Target: a minimum direct gap of 1.44 eV, within 0.10 eV. Candidates: 16 crystals that contain titanium. Method: r2SCAN in GPAW 26.7.0, one calculation at a time. The table lists the mean nearest-neighbour distance of each candidate. The values come from earlier calculations.

| candidate | structure | mean nearest-neighbour distance (Å) |
|---|---|---|
| Ba2TiSnO6 | P4mm | 2.143 |
| TiZnCu2Se4 | I-42m | 2.420 |
| SrCaTi2O6 | Imm2 | 2.033 |
| TiGeO3 | Amm2 | 1.843 |
| TiO2 | P3_121 | 1.810 |
| BaSrTi2O6 | Fm-3m | 2.145 |
| TiFeTe | half-Heusler | 2.532 |
| TiPbN2 | P4/nmm | 2.050 |
| TiCu2HgS4 | I-42m | 2.332 |
| HfTiO4 | P4/mmm | 2.124 |
| BaSr2Ti3O9 | P4/mmm | 2.125 |
| Sr2HfTiO6 | Fm-3m | 2.144 |
| ZrTiPb2O6 | Fm-3m | 2.154 |
| CaTiAl2O6 | R32 | 1.890 |
| TiAlAgTe4 | I-4 | 2.649 |
| TiNiSn | half-Heusler | 2.556 |

For crystals that contain titanium, a larger mean nearest-neighbour distance mostly goes with a smaller minimum direct gap. We use this to pick the next candidate.

Ba2TiSnO6 is calculated first. It gives 3.46 eV. Since the result is too high, the next candidate has a larger mean nearest-neighbour distance. This is TiNiSn, with 2.556 Å. Its result: 1.38 eV. That is close enough to 1.44 eV. This crystal is the answer.